### Looking for a target Drude plasma energy among crystals that contain oxygen

Which of these 8 crystals that contain oxygen reaches a Drude plasma energy of 5.83 eV (within 0.09 eV)? We check one candidate after another with PBEsol calculations in Quantum ESPRESSO 7.5.

We start from the volume per atom of the candidates, which earlier calculations have already provided.

```
candidate  structure  volume per atom (Å³)
CoPtO2          R-3m                10.072
Sc2O        I4_1/amd                15.103
Ti2O       CdI2 type                11.903
IrO2          rutile                10.554
RuO2          rutile                10.294
Ti2CO           R-3m                 9.776
ReO3       ReO3 type                13.211
RhO2          rutile                10.306
```

For crystals that contain oxygen, earlier results suggest that the volume per atom and the Drude plasma energy tend to move in opposite directions: a larger volume per atom mostly means a lower Drude plasma energy. That guides which candidate to try. Starting with RuO2, we get 3.63 eV. Since that falls short, we go for a smaller volume per atom. Ti2CO, with a volume per atom of 9.776 Å³, gives 5.90 eV. This crystal meets the target of 5.83 eV within the tolerance, and the search ends.